Finding the pressure that gives MgF2 (rutile) a chosen mean nearest-neighbour distance

In this example we want to find the pressure at which the mean nearest-neighbour distance of MgF2 (rutile) comes to 1.94 Å, within 0.01 Å. We answer this with calculations using PET-MAD-S 1.6 in UPET. Only 0, 2.5, 5 and 10 GPa are available as settings for the runs, and any answer must be chosen from among them.

A first run at 0 GPa gives us 1.98 Å. With a value that is too high, we can use what physics tells us to pick the next setting. In this case pressure usually brings the atoms closer together, which points toward 2.5 GPa, and that setting gives 1.96 Å. Using a straight line through the last two points, we estimate that the target lies at about 5.0 GPa. The run at 5 GPa, the nearest available setting, yields 1.94 Å. The result lies within the tolerance, which means the search is finished. Reaching 1.94 Å took three runs.